We want to find, among 8 crystals of space group Pm that contain arsenic, one with a lattice parameter c of 14.270 Å (within 0.008 Å). Each candidate is calculated in turn using HSE06 in VASP.

The table below lists the mean atomic mass of each candidate, which is known in advance.

```
candidate,mean atomic mass (u)
Bi3As5Te6,126.2
Sc2AlGa4InAs8,69.4
Bi2SbAs5Te6,120.0
AlGa4In3As8,78.1
BiSb2As5Te6,113.8
Sb3As5Te6,107.5
Sc3AlGa4As8,65.0
ScAlGa4In2As8,73.7
```

For crystals of space group Pm that contain arsenic, earlier results show that those with a higher mean atomic mass mostly have a smaller lattice parameter c. That helps decide which candidate to try next. First up is Sc2AlGa4InAs8, and its lattice parameter c is 14.313 Å. This is too high. Going to a higher mean atomic mass leads to AlGa4In3As8, at 78.1 u, which gives 14.274 Å. This crystal matches the target within tolerance, which ends the search.